Our aim is to tune the biaxial strain in the (001) plane until the density of Y2Si2O7 (C2/m) equals 4.037 g/cm³ within 0.007 g/cm³, with every step computed using PET-MAD-S 1.6+D3(BJ) in UPET. For this question we are restricted to runs at -1.5, 0, +1.5 and +3 %.

A first calculation at +1.5 % returns 3.988 g/cm³. The result up to this point is too low. It is known that stretching a crystal usually lowers its density, so the setting has to be shifted accordingly, and with −1.5 % the calculation gives 4.089 g/cm³. A straight line through the last two runs reaches the target at about 0.0 %. The nearest available setting is 0 %, and there the result is 4.037 g/cm³. The target is met at 0 %, where the result is 4.037 g/cm³. This took three runs.

All of the calculations mentioned above appear in the table below, listed in the order in which they were run.

```
strain (%)  density (g/cm³)
1.5                   3.988
−1.5                  4.089
0                     4.037
```